Strain along [11-20] under uniaxial stress as a means of adjusting the transverse strain of Ti3Ga (P6_3/mmc)

The question was at which strain along [11-20] under uniaxial stress the transverse strain of Ti3Ga (P6_3/mmc) comes to -0.267 %, within 0.050 %. We answered it with r2SCAN calculations in the unnamed plane-wave code. Runs can be performed at -1.5, -0.75, +0.75 and +1.5 %, and at no other setting.

The first run, at -1.5 %, gave 0.475 %.

So far the result is too high. It is known that a crystal that is stretched in one direction usually shrinks across it. The search therefore moves to +0.75 %. There the value is -0.255 %.

This lies within the tolerance of the target value. No further runs are needed.